### A search over the biaxial strain in the (0001) plane for the volume per atom of Ge (P6_3/mmc)

The target is a volume per atom of 23.91 Å³ for Ge (P6_3/mmc), with a tolerance of 0.06 Å³, and the setting to be varied is the biaxial strain in the (0001) plane. The calculations are done with GFN1-xTB in tblite 0.8.0. Runs can be carried out only at -1.2, 0, +1.2 and +2.4 %, so the answer has to be found among these settings.

The initial run is made at 0 % and gives 24.35 Å³. Stretching a crystal usually gives it more volume, as is known from physics. With the current value too high, this fixes the side on which the next setting lies, and −1.2 % was therefore run. Its result was 23.94 Å³. This result lies close enough to the target, so no further runs are needed.